We search among 9 crystals of four elements for one with a mean nearest-neighbour distance of 2.21 Å within 0.02 Å, computing one candidate after the other with vdW-DF3-opt1 in Quantum ESPRESSO.

The candidates and their known mean atomic masses:

```
candidate	structure	mean atomic mass (u)
Al2GaAg3Se6	C2	77
HfMnIrGe	F-43m	125
Al2TeSeS	Cc	59
Li2AgPSe4	I-42m	59
NiPd2IrSi4	Pm	72
BaSrZr2O6	I-42m	50
TaNb2Al7Co2	Cm	56
GaInAsP	Pmc2_1	73
Ba2TiSnO6	Fm-3m	54
```

Earlier results for crystals of four elements show that those with a higher mean atomic mass mostly have a larger mean nearest-neighbour distance. We use this to guide the choice.

First we compute Al2GaAg3Se6 and find a mean nearest-neighbour distance of 2.47 Å. Too high, so we turn to a lower mean atomic mass and pick BaSrZr2O6 (50 u). The result is 2.22 Å. The result satisfies the target 2.21 Å, so the search ends here. It takes two runs.